Which of 9 crystals that contain indium reaches a band gap of 0.93 eV, within 0.08 eV? We compute candidates one by one using HSE06 in VASP. We take structures that were relaxed beforehand with r2SCAN, not with the method of these calculations. For guidance we list the known mean atomic mass of each candidate:

| candidate | structure | mean atomic mass (u) |
|---|---|---|
| Ga2InN3 | R3 | 49 |
| In3SbP2 | Pmm2 | 88 |
| ZnIn2Se4 | I-4 | 87 |
| GaIn2Sb2As | P3m1 | 103 |
| Sc3GaIn2As2N8 | Pm | 44 |
| Ga2In4Sb3As3 | C2 | 99 |
| InP | NiAs type | 73 |
| Hf2InC | P6_3/mmc | 121 |
| Al2In2Sb3As | Pmm2 | 90 |

Among crystals that contain indium, a higher mean atomic mass mostly goes with a smaller band gap, according to earlier results. The search uses this to pick candidates.

We start with InP and get 0.00 eV. Too low. We pick Sc3GaIn2As2N8 with a lower mean atomic mass of 44 u and obtain 0.97 eV. This crystal fits 0.93 eV, so the search closes after two runs.